Band gap across crystals that contain zinc: a targeted search

This experiment searches 13 crystals that contain zinc for a band gap of 2.584 eV, with a tolerance of 0.100 eV. The band gap of each candidate is obtained separately with HSE06@PBE in GPAW. The crystal structures had been relaxed beforehand with LDA. Already available for all candidates is the mean atomic mass, tabulated below.

\begin{tabular}{lr}
\hline
candidate & mean atomic mass (u) \\
\hline
NaLiZn3Te4 (P-43m) & 81.8 \\
Zn2SiGeN4 (P2\_1) & 35.9 \\
ZnO (P4\_2/mnm) & 40.7 \\
Zn2GeSe4 (I-42m) & 74.2 \\
Mg2ZnO3 (P-3m1) & 27.0 \\
MgZnCd4Se6 (Pm) & 84.4 \\
ZnCd3TeSe2S (Cm) & 90.0 \\
Zn5CdHg2S8 (Pm) & 68.6 \\
Sr2ZnMoO6 (Fm-3m) & 43.3 \\
Zn2Cd4Te4SeS (C2) & 100.2 \\
Mg5Zn3Te2Se6 (P1) & 65.4 \\
MgZnO2 (P4/mmm) & 30.4 \\
ZnSiN2 (R3m) & 30.4 \\
\hline
\end{tabular}

Earlier results for crystals that contain zinc show that those with a higher mean atomic mass mostly have a smaller band gap. This guides the choice of candidates.

The first candidate is MgZnO2, and its band gap comes out at 3.716 eV.

Since the value lies above the target, Mg5Zn3Te2Se6 is chosen for its higher mean atomic mass of 65.4 u. Its result is 2.591 eV.

This crystal is therefore the one sought, and no further candidates are examined.